The target was a formation energy of 0.87 eV/atom, within 0.05 eV/atom, among 14 crystals that contain tantalum. Calculations used PET-OMat-S in UPET 0.3.1, one candidate at a time.

Earlier calculations had already given the volume per atom for every candidate. These values are shown in the table.

```
candidate,structure,volume per atom (Å³)
Ta3V3N4,P4mm,11.1
Ta2VC3,C2/c,10.6
HfTaSiC,R3m,14.8
Ti2TaCo8Mo,P3m1,12.2
TaAlPt,half-Heusler,18.6
TaC,rock salt,11.2
LiScTa,P6_3/mmc,18.5
HfTa2C3,I4/mmm,11.6
Ta2NbCr3N6,P31m,12.0
TaWMo3,Cm,16.3
TiTaSi,P3_212,16.0
Ta3AlCo6Ir2,Cm,13.4
Ta3SiGe4,P-43m,24.6
HfTaNb4N6,P3m1,11.2
```

For crystals that contain tantalum, earlier results indicated that the formation energy was mostly higher when the volume per atom was larger. Candidates were picked on that basis.

The search began with Ta2NbCr3N6, which gave -0.65 eV/atom. The result lay below the target. The next candidate, Ta3SiGe4, had a larger volume per atom (24.6 Å³) and gave 0.86 eV/atom. This was the crystal sought, and the search for 0.87 eV/atom ended after two runs.